Using optB88-vdW in VASP 6.6.1, we calculate the effective electron mass of 15 crystals of space group Cm one at a time until one reaches 0.58 mₑ, within 0.08 mₑ. Before these calculations, the crystal structures had been relaxed with r2SCAN. As a starting point, the following table gives the band gap of each candidate, taken from earlier calculations.

```json
[
  {"candidate": "NbIn2SbO8", "band gap (eV)": 1.91},
  {"candidate": "ScInO3", "band gap (eV)": 2.49},
  {"candidate": "GeSnC2", "band gap (eV)": 1.88},
  {"candidate": "MgZnCd2Se4", "band gap (eV)": 0.95},
  {"candidate": "La2SiGeO7", "band gap (eV)": 4.32},
  {"candidate": "Ga2SiGeO7", "band gap (eV)": 2.93},
  {"candidate": "Al2PN", "band gap (eV)": 0.67},
  {"candidate": "Sc2AlGaS6", "band gap (eV)": 0.69},
  {"candidate": "Y2HfTiO7", "band gap (eV)": 2.77},
  {"candidate": "MgZnCd2S4", "band gap (eV)": 1.58},
  {"candidate": "Al2SiGeO7", "band gap (eV)": 3.90},
  {"candidate": "ScAl2InO6", "band gap (eV)": 2.76},
  {"candidate": "Al3B5N8", "band gap (eV)": 3.48},
  {"candidate": "Sc2SiGeO7", "band gap (eV)": 4.44},
  {"candidate": "Al2GaInO6", "band gap (eV)": 2.24}
]
```

The choice of candidates is guided by earlier results for crystals of space group Cm, in which a larger band gap usually came with a larger effective electron mass.

1. A first calculation on ScInO3 yields 0.34 mₑ.
2. That falls short of the target, which points to a larger band gap. The next candidate is Ga2SiGeO7 (2.93 eV), and it yields 0.34 mₑ.
3. This is too low, so a crystal with a larger band gap is chosen next: Al3B5N8, with a band gap of 3.48 eV. It gives 0.42 mₑ.
4. Since the value is too low, we move to a crystal with a larger band gap, namely Al2SiGeO7 at 3.90 eV. Its result is 0.47 mₑ.
5. As the value is too low, the next candidate should have a larger band gap. For La2SiGeO7, with 4.32 eV, the calculation gives 0.55 mₑ.

That crystal meets the target within the tolerance, so the search concludes here, having taken five runs.